Which of the crystals of space group I4/mcm came closest to the wanted mean nearest-neighbour distance

Which of 16 crystals of space group I4/mcm had a mean nearest-neighbour distance of 2.62 Å, within 0.05 Å? To find out, we calculated the mean nearest-neighbour distance of one candidate at a time, using PBEsol in VASP 6.6.1. To guide the search, we used the mean atomic mass, which was already known for all candidates. The table below gives it.

```
candidate  mean atomic mass (u)
NaN3                       16.3
InTe                      121.2
AlInTe2                    99.3
BaHfS3                     82.4
Ti2Ir                      96.0
Cs3NiCl5                   70.5
CsN3                       43.7
Mo5SiB2                    66.2
InAu2                     169.6
RbBa4Sb3O                 112.9
CuBi2                     160.5
Y5Pd2Bi                   108.3
WBi2                      200.6
Na3ZnCl5                   34.6
Al2Ni                      37.6
NaHF2                      15.5
```

From earlier results we knew that, for crystals of space group I4/mcm, the mean nearest-neighbour distance mostly rose with the mean atomic mass. So when we needed a larger mean nearest-neighbour distance, we looked at candidates with a higher mean atomic mass.

The search started with Na3ZnCl5. The calculation gave 2.53 Å.

Too low. We moved to a crystal with a higher mean atomic mass and chose CsN3, at 43.7 u. Its result was 1.72 Å.

The result for CsN3 moved away from the target, against the rule of thumb. So the mean atomic mass was not all that mattered. We continued the search. We were below the target. Following the rule of thumb, we tried CuBi2, whose mean atomic mass of 160.5 u is higher. The result was 2.93 Å.

A straight line through the last two results put the target at a mean atomic mass of about 130.6 u. Of the candidates left, InTe came nearest (121.2 u), and it gave 3.00 Å.

With InTe the value went the wrong way, even though the rule of thumb said otherwise. The mean atomic mass was clearly not the only factor. We kept searching. We were above the target. Following the rule of thumb, we tried BaHfS3, whose mean atomic mass of 82.4 u is lower. The result was 2.62 Å.

Since this matched the target of 2.62 Å closely enough, we had found the crystal we wanted.